The aim here is to identify, among 10 crystals that contain indium, a crystal whose Young's modulus equals 73.3 GPa within 9.0 GPa. Candidates are calculated one after another with MACE-MPA-0 in MACE 0.3.16. The candidates, together with their mean nearest-neighbour distances from earlier calculations, are listed below.

\begin{tabular}{lrr}
\hline
candidate & structure & mean nearest-neighbour distance (Å) \\
\hline
Na10In2Se3S5 & P1 & 2.68 \\
InBSbAs & R3m & 2.27 \\
GaIn5SbAs5 & P3m1 & 2.65 \\
Al2GaInAs3P & Amm2 & 2.48 \\
Sc3AlIn3N7 & Cm & 2.21 \\
La2GaInO6 & R3 & 2.13 \\
Li4GaIn2Sb & R-3m & 2.86 \\
InPbO3 & cubic perovskite & 2.28 \\
Al2InCuO4 & P-6m2 & 1.96 \\
Sc8AlInN10 & P4/m & 2.19 \\
\hline
\end{tabular}

Earlier results for crystals that contain indium show that those with a larger mean nearest-neighbour distance mostly have a lower Young's modulus, and this guides the choice of candidates.

La2GaInO6 is calculated first and gives 99.7 GPa.

This result is too high, so a crystal with a larger mean nearest-neighbour distance is taken next: Sc8AlInN10, with a mean nearest-neighbour distance of 2.19 Å. It gives 351.7 GPa.

Contrary to the rule of thumb, the calculation for Sc8AlInN10 moves the result away from the target, so factors other than the mean nearest-neighbour distance must play a part. The search continues. Being too high, this value points to a crystal with a larger mean nearest-neighbour distance. Li4GaIn2Sb, with 2.86 Å, is calculated next and gives 31.8 GPa.

The last two results, joined by a straight line, point to a mean nearest-neighbour distance of about 2.77 Å. This is best matched among the remaining candidates by Na10In2Se3S5 (2.68 Å), for which the value is 26.4 GPa.

Against the expected tendency, Na10In2Se3S5 lies further from the target than before. The mean nearest-neighbour distance evidently does not determine the outcome on its own, and the search proceeds. Since the value falls short of the target, the next candidate should have a smaller mean nearest-neighbour distance. The choice falls on Al2GaInAs3P (2.48 Å), which gives 78.4 GPa.

The result matches the target of 73.3 GPa, so this crystal is the one sought.